## Finding the biaxial strain in the (001) plane that gives Ca2SiO4 (Pnma) the right density

The aim here is to find the biaxial strain in the (001) plane at which the density of Ca2SiO4 (Pnma) reaches 2.98 g/cm³, within 0.01 g/cm³. Calculations with r2SCAN in VASP 6.6.1 provide the answer. Because runs can only be performed at -4.5, -3, -1.5 and 0 %, the question comes down to choosing among these settings.

To begin with, a run at 0 % gives 2.96 g/cm³.

It is known that stretching a crystal usually lowers its density. Since the value found so far is too low, the search shifts accordingly to -3 %, where the result is 3.08 g/cm³.

Since the results at -3 % and 0 % bracket the target, the search moves to -1.5 %, in between them, and obtains 3.02 g/cm³.

Settings -1.5 % and 0 % sit next to each other in the available range, and the target of 2.98 g/cm³ falls between their results. Neither is close enough to count, however. The best that can be offered is 0 %, which gives 2.96 g/cm³, together with a linear estimate of about -0.5 % for where the target would be reached.